Density of ScTaC2 (P6_3/mmc) as a function of biaxial strain in the (11-20) plane

The question is which biaxial strain in the (11-20) plane gives ScTaC2 (P6_3/mmc) a density of 8.89 g/cm³, allowing 0.01 g/cm³. It is settled by PET-OMat-S calculations in UPET 0.3.1. Runs exist for -1, -0.5, 0, +0.5 and +1 % only.

Starting at 0 % yields 8.77 g/cm³. So far the result is too low, and stretching a crystal usually lowers its density. The search therefore moves to -0.5 %, which gives 8.83 g/cm³. A straight line through the last two runs reaches the target at about -1.00 %. The nearest available setting is -1 %, which gives 8.89 g/cm³. Here the result is close enough to 8.89 g/cm³ to fall within the tolerance, which ends the search.